Among 10 crystals of space group R3m, I searched for a minimum direct gap of 1.752 eV within 0.070 eV, running r2SCAN in VASP for one candidate at a time. The input structures are PBEsol-relaxed.

Candidates with their known mean atomic mass:

\begin{tabular}{lr}
\hline
candidate & mean atomic mass (u) \\
\hline
MgZn4S5 & 44.61 \\
LuScNi2Sb2 & 96.81 \\
ScGaIn2N4 & 50.04 \\
Y2ScInN4 & 49.20 \\
Ga4InAsP4 & 59.25 \\
TiSi3O8 & 21.68 \\
Al8As5P3 & 42.71 \\
Ag4Bi4Se7S & 115.77 \\
MgHgTeSe & 107.87 \\
Mg5TeS4 & 37.74 \\
\hline
\end{tabular}

Earlier results for crystals of space group R3m show that those with a higher mean atomic mass mostly have a smaller minimum direct gap. That guides the choice here. The calculated minimum direct gap of Ag4Bi4Se7S, the first candidate, is 1.085 eV. Too low. Moving to a lower mean atomic mass, I ran MgHgTeSe (mean atomic mass 107.87 u) and got 0.714 eV. MgHgTeSe goes the wrong way relative to the trend. Mean atomic mass alone does not decide the outcome. Since the value is too low, a lower mean atomic mass is needed. LuScNi2Sb2, with 96.81 u, gives 1.266 eV. Too low, so next a crystal with a lower mean atomic mass: ScGaIn2N4 (50.04 u), which gives 1.801 eV. That is close enough to 1.752 eV to be within the tolerance, so this crystal is the one sought.